Our task is to find the biaxial strain in the (001) plane at which CaS (rock salt) has a volume per atom of 23.228 Å³, within 0.060 Å³. Calculations with PBE+D3, run in CP2K, will answer it. Only the settings -1.5, -0.75, 0, +0.75 and +1.5 % are open to calculation, and no values in between can be tried.

The first run, at 0 %, gives 22.937 Å³.
So far the value is too low. Physics gives a clear hint here: stretching a crystal usually gives it more volume. Following that hint, we move to +1.5 % and obtain 23.520 Å³.
The last two points, joined by a straight line, reach the target at about +0.75 %. At +0.75 %, the nearest setting, the result is 23.228 Å³.
The run at +0.75 %, with 23.228 Å³, meets the target, and we stop after three runs.

The following table summarizes each run described so far, keeping the order in which they were made.

| strain (%) | volume per atom (Å³) |
|---|---|
| 0 | 22.937 |
| 1.5 | 23.520 |
| 0.75 | 23.228 |